Question: at which pressure does the linear thermal expansion coefficient at 300 K of In2Au (antifluorite) reach 12.5 ×10⁻⁶/K, within 0.2 ×10⁻⁶/K? Calculations with PBEsol in Quantum ESPRESSO 7.5 are used to answer it. Only the following settings can be checked: 0, 1, 2, 3 and 4 GPa.

The first run, at 0 GPa, gives 16.8 ×10⁻⁶/K. The first run used the setting at one end of the range, and its value came out too high. Only settings on one side remain, so 2 GPa is next. It gives 14.4 ×10⁻⁶/K. A straight line through the last two runs reaches the target at about 3.6 GPa. The nearest available setting is 4 GPa, which gives 12.6 ×10⁻⁶/K. That is within tolerance of the target, so the search stops here.